Calculations with PBE in the unnamed code serve to find the share of K replaced by Ag at which the lattice parameter a of K2HN (R3m) equals 4.111 Å within 0.040 Å. Calculations are available only at 0, 25, 75 and 100 %.

The initial run at 0 % yields 4.957 Å.
The first run, at the extreme end of the available settings, gives a value above the target, so only the settings on one side remain. The next is 25 %, which gives 4.588 Å.
A straight line through the last two runs reaches the target at about 57 %. The nearest available setting, 75 %, gives 4.483 Å.
Since the last step fell short in the right direction, the next run goes on to 100 % and gives 4.103 Å.
This is close enough to the target, and four runs suffice.